**Matching a set minimum optical phonon frequency within a group of crystals of space group P3m1**

The task is to find a crystal among 14 crystals of space group P3m1 whose minimum optical phonon frequency is 126.82 cm⁻¹. A deviation of 4.00 cm⁻¹ is allowed. We calculate one candidate after another with PET-OMat-S in UPET 0.3.1. Previous calculations provide the bulk modulus for all candidates. They are listed in the following table.

```
candidate  bulk modulus (GPa)
CoRhBiAs               121.92
CoCu2Ag                132.47
TiNbN2                 208.84
Mg6TeSeS4               47.48
Ni2AgRh                163.59
Zn5Hg3Te8               38.15
TiTa4NbC6              298.36
CaAl2SiPb               46.39
SiGe2Pb3                40.48
HfWC                   219.41
Ga5InAs6                56.17
CuHgSeS                 56.44
VCrMo4N6               314.76
Ge3Pb                   44.02
```

Among crystals of space group P3m1, a higher bulk modulus mostly goes with a higher minimum optical phonon frequency. This is known from earlier results. It guides the choice of candidates. We begin with CoRhBiAs, which gives 100.88 cm⁻¹. The last result is too low. We therefore try TiNbN2, whose bulk modulus of 208.84 GPa is higher. This gives 124.89 cm⁻¹. The tolerance is met. We have found the crystal we were looking for.